We search 13 films with (11-20) faces that contain tellurium for one with an ionisation energy of 5.177 eV, within 0.040 eV. Each candidate is calculated separately with PBEsol in GPAW. Earlier calculations provide the following values of band gap for the candidates.

| candidate | crystal structure | film | band gap (eV) |
|---|---|---|---|
| CaMgTe2(11-20) | P3m1 | 11.8 Å | 2.4 |
| PdTeSe(11-20) | P3m1 | 3.9 Å | 0.1 |
| ZnTe(11-20) | wurtzite | 6.4 Å | 1.9 |
| Zn2Cd2TeS3(11-20) | – | 8 Å, Te at the surface | 2.2 |
| MnZnTe2(11-20) | R3m | 8.7 Å | 0.2 |
| HgCdTe2(11-20) | R3m | 4.6 Å | 1.6 |
| ZnHgTeSe(11-20) | R3m | 6.4 Å | 1.2 |
| Zn4Te2SeS(11-20) | P3m1 | 8.2 Å | 2.0 |
| CdSiTeC(11-20) | P3m1 | 7.7 Å | 0.4 |
| AlCuTe2(11-20) | P3m1 | 8.5 Å | 1.0 |
| GaAuTeSe(11-20) | R3m | 6.4 Å | 0.3 |
| ZnCdTe2(11-20) | R3m | 8.8 Å | 1.6 |
| LiSbTe2(11-20) | R-3m | 4.3 Å | 1.1 |

In films with (11-20) faces that contain tellurium, a higher ionisation energy mostly goes with a larger band gap, according to earlier results. This guides the search. The search begins with Zn4Te2SeS(11-20). The result is 5.480 eV. The value is above the target. We move to a smaller band gap and try HgCdTe2(11-20) (1.6 eV), which gives 5.191 eV. This crystal fits, and the search is done after two runs.